## Progress report: searching crystals of space group Pm for a given minimum direct gap

The question is which of 11 crystals of space group Pm has a minimum direct gap of 1.451 eV, within 0.100 eV. I answer it by calculating the candidates one after another with LDA in GPAW 26.7.0. Before choosing, I collected the formation energy of each candidate from earlier calculations, as shown in the following table.

| candidate | formation energy (eV/atom) |
|---|---|
| BaSrTe2O6 | −2.2392 |
| Zr2SiN4 | −1.4299 |
| TaVO5 | −2.8023 |
| MgCd2HgTe4 | −0.4274 |
| Na2H2SeO | −1.0123 |
| KNaH4N2 | −0.5025 |
| Ba4ICl7 | −2.7268 |
| Mg3Zn2Cd3S8 | −1.0435 |
| Mg3Cd4HgTe8 | −0.5091 |
| Al2In2SbAs3 | −0.2641 |
| BaCaHf2O6 | −3.6444 |

Among crystals of space group Pm, earlier results show that a higher formation energy mostly goes with a smaller minimum direct gap. I let this guide which candidate to try. Starting with Na2H2SeO, I get 2.506 eV for the minimum direct gap. The value is above the target. I therefore chose Al2In2SbAs3, with its higher formation energy of −0.2641 eV/atom, and got 0.356 eV. Drawing a straight line through the two latest results suggests a formation energy of roughly −0.6452 eV/atom. The closest remaining crystal is Mg3Cd4HgTe8, at −0.5091 eV/atom, which yields 0.828 eV. After three runs, I have not found the crystal I was looking for. From the results so far and the rule behind the search, it should have a formation energy between −1.0123 eV/atom and −0.5091 eV/atom, but none of the candidates I have not yet tried falls in that range. The closest result was that of Mg3Cd4HgTe8, at 0.828 eV.